The task is to find, among 8 films that contain arsenic, a crystal with an ionisation energy of 5.05 eV within 0.03 eV. We use PBE+D4 in CP2K and treat the candidates one by one. The starting point is the band gap of each candidate, which earlier calculations supply as follows.

```
candidate         crystal structure                     film  band gap (eV)
Cd2SbAs(010)                      –   8 Å, Sb at the surface          0.472
Cd2BiAs(010)                      –   8 Å, Bi at the surface          0.269
AlGaInAs3(11-20)               P3m1                    4.1 Å          1.664
CdAs(010)                         –   8 Å, As at the surface          0.646
B2SbAs(11-20)                   R3m                    3.5 Å          1.018
Cd2AsP(010)                       –    8 Å, P at the surface          0.650
Al2GaAs3(010)                  Imm2                   18.1 Å          1.043
In5As2P3(110)                     –  10 Å, As at the surface          0.917
```

Among films that contain arsenic, a larger band gap mostly goes with a higher ionisation energy, as earlier results show. The search uses this relation to choose its candidates.

The search starts with Cd2AsP(010). Its ionisation energy is 4.58 eV. We are below the target and move to Al2GaAs3(010), whose band gap of 1.043 eV is larger. This gives 5.04 eV. Here the result agrees with the target of 5.05 eV, which identifies this crystal as the one sought.